We look among 10 crystals of space group Pmm2 that contain sulfur for a density of 7.213 g/cm³ within 0.090 g/cm³, calculating one candidate after another with PBE+D3(BJ) in the unnamed plane-wave code.

The table gives the known mean atomic mass for every candidate.

| candidate | mean atomic mass (u) |
|---|---|
| Hf3ReS8 | 81.5 |
| VW3S8 | 71.6 |
| WMo3S8 | 60.7 |
| NbW3S8 | 75.1 |
| TaMo3S8 | 60.4 |
| Cu6Te5S | 87.6 |
| NbMo3S8 | 53.1 |
| ReW2MoS8 | 75.5 |
| VMo3S8 | 49.6 |
| W3MoS8 | 75.3 |

Guide: for crystals of space group Pmm2 that contain sulfur, earlier results show a higher density mostly where the mean atomic mass is higher.

The first run, for NbW3S8, gives 7.062 g/cm³. Below the target, so a higher mean atomic mass is needed: ReW2MoS8, at 75.5 u, gives 7.253 g/cm³. The result meets 7.213 g/cm³ within the tolerance, and this crystal is the one looked for.